At which pressure does the band gap of Al5AgS8 (F-43m) come to 1.548 eV, within 0.010 eV? This is determined from PBE calculations carried out in VASP 6.6.1. The available runs are restricted to 0, 3, 6, 9 and 12 GPa, and no intermediate settings can be computed.

A first calculation at 0 GPa gives 1.310 eV. The search began at an extreme of the available settings. The value obtained there was too low, which leaves only settings on one side. Of these, 3 GPa is taken next and gives 1.415 eV. Linear estimation from the last two results places the target near 6.8 GPa. The closest setting available is 6 GPa, where the value is 1.495 eV. From a linear estimate based on the last two runs, the target lies at about 8.0 GPa. The next run is therefore made at 9 GPa, the nearest available setting, and gives 1.552 eV. With this result inside the tolerance, the search ends.